Which of 9 crystals that contain indium has an effective electron mass of 0.05 mₑ, within 0.01 mₑ? The effective electron mass is calculated with PBE in SIESTA, one candidate at a time.

Known values of the band gap, from earlier calculations, for each candidate:

| candidate | structure | band gap (eV) |
|---|---|---|
| YAl2InN4 | Pm | 1.1 |
| LuScIn2N4 | Cm | 1.0 |
| YInO3 | R32 | 2.4 |
| CsInO2 | P6_3/mmc | 1.8 |
| Cs4In3TlI8 | P-3m1 | 2.5 |
| AlIn2AsP2 | P3m1 | 0.5 |
| AlIn5P6 | Pm | 0.9 |
| YSc2InN4 | Cmme | 0.7 |
| In2PCl | Pmn2_1 | 0.5 |

The choice is guided by earlier results for crystals that contain indium: where the band gap is larger, the effective electron mass is mostly larger too. For YSc2InN4, the first candidate, the effective electron mass is 0.29 mₑ. Above target, so the search moves to a smaller band gap: AlIn2AsP2 at 0.5 eV gives 0.06 mₑ. That matches the target of 0.05 mₑ, so this is the crystal the search was looking for. Total: two runs.